We seek the biaxial strain in the (11-20) plane at which TaCo6W (P-6m2) has a mean nearest-neighbour distance of 2.466 Å. A deviation of 0.002 Å is accepted. The mean nearest-neighbour distance is calculated with MACE-MPA-0, using MACE 0.3.16. Only the settings -3.6, -2.4, -1.2 and 0 % can be computed. Values between them are not available.

The first setting is 0 %. It gives 2.497 Å.

So far the result is too high. It is known that stretching a crystal usually moves its atoms apart. The search therefore moves to −1.2 %. The value there is 2.482 Å.

A linear estimate from the last two results points to about −2.5 %. We take the closest setting, −2.4 %, and obtain 2.467 Å.

That value falls within the tolerance, and the search stops here.

The following table summarises the runs. The order is that in which they were carried out.

```
strain (%),mean nearest-neighbour distance (Å)
0,2.497
-1.2,2.482
-2.4,2.467
```